The search is for one of 14 crystals of space group P-3m1 that contain palladium with a maximum zone-centre phonon frequency without LO shift of 243.21 cm⁻¹, give or take 5.00 cm⁻¹. Each candidate is calculated in turn with PET-OMat-S in UPET 0.3.1.

From previous calculations, the candidates have these values of mean nearest-neighbour distance:

```json
[
  {"candidate": "CuPd3Sn4", "mean nearest-neighbour distance (Å)": 2.72},
  {"candidate": "Cd3Ag2Au3Pd4", "mean nearest-neighbour distance (Å)": 2.80},
  {"candidate": "PdPt2", "mean nearest-neighbour distance (Å)": 2.79},
  {"candidate": "ZrPdTe4", "mean nearest-neighbour distance (Å)": 2.81},
  {"candidate": "NiPd", "mean nearest-neighbour distance (Å)": 2.53},
  {"candidate": "CoPdSn2", "mean nearest-neighbour distance (Å)": 2.64},
  {"candidate": "K4PdPtC4", "mean nearest-neighbour distance (Å)": 2.13},
  {"candidate": "PdPtSn2", "mean nearest-neighbour distance (Å)": 2.77},
  {"candidate": "HfPdTe4", "mean nearest-neighbour distance (Å)": 2.80},
  {"candidate": "In3Ag2Au3Pd4", "mean nearest-neighbour distance (Å)": 2.79},
  {"candidate": "TiPdTe4", "mean nearest-neighbour distance (Å)": 2.75},
  {"candidate": "NiPdBi2", "mean nearest-neighbour distance (Å)": 2.73},
  {"candidate": "FePd", "mean nearest-neighbour distance (Å)": 2.60},
  {"candidate": "Co3Pd", "mean nearest-neighbour distance (Å)": 2.51}
]
```

Previous results give us a rule of thumb for crystals of space group P-3m1 that contain palladium. When their mean nearest-neighbour distance is larger, their maximum zone-centre phonon frequency without LO shift is mostly lower, and this guides the choice.

1. First up is Cd3Ag2Au3Pd4, and its maximum zone-centre phonon frequency without LO shift is 156.15 cm⁻¹.
2. The result is below the target, so we turn to a crystal with a smaller mean nearest-neighbour distance, namely PdPtSn2 (2.77 Å), which gives 195.06 cm⁻¹.
3. That is too low, so the next pick has a smaller mean nearest-neighbour distance: TiPdTe4, at 2.75 Å. It gives 241.85 cm⁻¹.

That matches the target of 243.21 cm⁻¹, so this crystal is the one the search was after.